Which of 13 crystals that contain caesium has a lattice thermal conductivity at 300 K of 2.8 W/(m K), within 0.1 W/(m K)? The lattice thermal conductivity at 300 K is calculated for one candidate at a time with r2SCAN in VASP.

The mean atomic mass of each candidate is already known and is listed below.

| candidate | mean atomic mass (u) |
|---|---|
| CsZnAs (P-6m2) | 91.07 |
| CsLaSe2 (R-3m) | 107.44 |
| CsCdP (P4/nmm) | 92.10 |
| CsYSe2 (R-3m) | 94.94 |
| CsZnSb (P-6m2) | 106.68 |
| CsCd4P3 (P4/mmm) | 84.43 |
| Cs2Mg2SbP (P4mm) | 77.86 |
| CsAlC2O6 (R-3) | 27.99 |
| CsMgSb (P4/nmm) | 92.99 |
| CsBe4P3 (P4/mmm) | 32.74 |
| CsZnP (P-6m2) | 76.42 |
| CsMg4P3 (P4/mmm) | 40.38 |
| CsScSe2 (R-3m) | 83.95 |

In earlier results for crystals that contain caesium, those with a higher mean atomic mass have mostly shown a lower lattice thermal conductivity at 300 K. The search makes use of this.

Starting with CsBe4P3, one obtains 9.7 W/(m K). The value lies above the target, so CsLaSe2, whose mean atomic mass of 107.44 u is higher, is calculated next, giving 2.1 W/(m K). Drawing a straight line through the two latest results gives a mean atomic mass of roughly 100.56 u. CsYSe2, with 94.94 u, is nearest among those remaining and returns 2.8 W/(m K). That result is within the tolerance, and this crystal is therefore the one sought.